### Searching crystals that contain silicon for a target effective electron mass

Can one of 10 crystals that contain silicon reach an effective electron mass of 0.284 mₑ? A match within 0.010 mₑ counts. We test candidates one after another with r2SCAN+rVV10, run in VASP. Earlier calculations supply one number per candidate: its minimum direct gap. The table gives these numbers.

```
candidate    structure  minimum direct gap (eV)
GeSiC2           P-4m2                    2.130
HfSiO4           P-6m2                    5.169
SiGeSnO6            P2                    3.550
SiO2            P6_422                    6.371
HfSiC2          P6_3mc                    1.347
Si2SnO6             C2                    4.241
SiS2              Ibam                    3.446
SiSnC2           P-4m2                    2.338
SiGe       zinc blende                    2.209
Si3Ge            P-4m2                    0.809
```

The choice follows a trend seen in earlier results for crystals that contain silicon. In these crystals, the effective electron mass mostly rises with the minimum direct gap. A larger minimum direct gap usually means a larger effective electron mass. The first candidate is SiO2. Its effective electron mass comes out at 0.522 mₑ. Too high. Si2SnO6 has a smaller minimum direct gap, namely 4.241 eV, so it comes next. It gives 0.552 mₑ. This goes the wrong way. Si2SnO6 did not follow the trend, which shows that the minimum direct gap alone does not decide. We continue. To bring the value down, we need a smaller minimum direct gap. GeSiC2 has 2.130 eV and gives 0.298 mₑ. That is too high. So the next crystal should have a smaller minimum direct gap. We pick HfSiC2, with 1.347 eV. It gives 0.534 mₑ. The rule of thumb fails for HfSiC2. Its result lies further off. Clearly the minimum direct gap is not the only factor, so the search goes on. To bring the value down, we need a smaller minimum direct gap. Si3Ge has 0.809 eV and gives 0.290 mₑ. The result is within the tolerance of the target value. This crystal is the answer.